Among 10 crystals that contain molybdenum, we look for one with a minimum direct gap of 1.31 eV within 0.05 eV, calculating the minimum direct gap with PBE in GPAW for one candidate at a time. For the structures, we rely on a prior relaxation with rVV10. The mean atomic mass of each candidate is already known and appears in the following table.

```
candidate  structure  mean atomic mass (u)
W3MoSe8        P-6m2                   107
WMoO6         Pmn2_1                    47
MoSe2       P6_3/mmc                    85
Mo2SeS3         P3m1                    61
MoTe2       P6_3/mmc                   117
WMoO6         Pmc2_1                    47
W3MoTe8        P-6m2                   139
Mo2Te3Se        P3m1                   109
MoSe2            R3m                    85
WMo3Te8         Pmm2                   124
```

Among crystals that contain molybdenum, a higher mean atomic mass mostly goes with a smaller minimum direct gap, according to earlier results. The search uses this to pick the next candidate.

Our first calculation, for WMoO6 (Pmc2_1), gives a minimum direct gap of 2.14 eV.

The value exceeds the target, so we move to W3MoSe8, whose mean atomic mass of 107 u is higher. It gives 1.12 eV.

The value falls short of the target, so we move to MoSe2 (P6_3/mmc), whose mean atomic mass of 85 u is lower. It gives 1.28 eV.

With this value within the tolerance, the search has found its crystal after three runs.